The transverse strain of TaNb3N4 (P-6m2) is to reach -0.350 % within 0.030 %. The strain along [11-20] under uniaxial stress needed is found by calculations with PET-MAD-S 1.6 in UPET. Runs are possible only at -1.6, -0.8, +0.8 and +1.6 %.

Starting at -0.8 %, the result is 0.162 %. The value so far is too high. Since a crystal that is stretched in one direction usually shrinks across it, the next setting is +1.6 %, which gives -0.352 %. That matches -0.350 % within tolerance, and the search stops here, after two runs. Interpolation between runs puts exactly -0.350 % at about +1.591 %.